**Finding the pressure that gives SnPBr (P3m1) a chosen lattice parameter a**

The aim is to find the pressure at which the lattice parameter a of SnPBr (P3m1) reaches 3.856 Å, within 0.002 Å. Calculations with r2SCAN+rVV10 in the unnamed code answer this. Only the settings 0, 0.5, 1 and 2 GPa are accessible in the calculations.

The first run, at 2 GPa, gives 3.840 Å. It is known that pressure usually shortens the lattice parameters. With the current value too low, this fixes the side on which the next setting lies. The run at 1 GPa gave 3.857 Å. With this result, the target of 3.856 Å is met within the tolerance. The search is complete.